Which of the crystals of space group R3m has the wanted minimum direct gap

The aim is to identify, among 13 crystals of space group R3m, a crystal with a minimum direct gap of 1.94 eV within 0.06 eV, calculating the minimum direct gap of one candidate after another with PBEsol in VASP. The table below lists the formation energy for each candidate, taken from earlier calculations.

```
candidate	formation energy (eV/atom)
Rb2SeI3Cl3	-1.0203
KGaTeS	-0.6370
Zn2SeS	-0.7278
MgCdGe2O4	-1.3364
Rb2TeI3Cl3	-1.1286
Sc3GaIn3N7	-0.8316
NaSbTeSe	-0.5354
Sn4Se3S5	-0.3944
PbTiO3	-2.4124
YAlB2N4	-0.7289
Rb2SI3Cl3	-0.9216
GaAsO3	-1.5370
MgZn4S5	-0.9243
```

Among crystals of space group R3m, a higher formation energy has generally gone together with a smaller minimum direct gap in earlier results, which helps to decide which candidate to try. The calculation for Sc3GaIn3N7, the first candidate, yields a minimum direct gap of 0.87 eV. To bring the result up, a crystal with a lower formation energy is needed, and GaAsO3, with a formation energy of -1.5370 eV/atom, gives 3.34 eV. The last two results, taken on a straight line, point to a formation energy of about -1.1372 eV/atom, so Rb2TeI3Cl3 is chosen, whose formation energy of -1.1286 eV/atom is closest among those left. It gives 1.99 eV. With this the result falls inside the tolerance, which identifies the crystal that was looked for.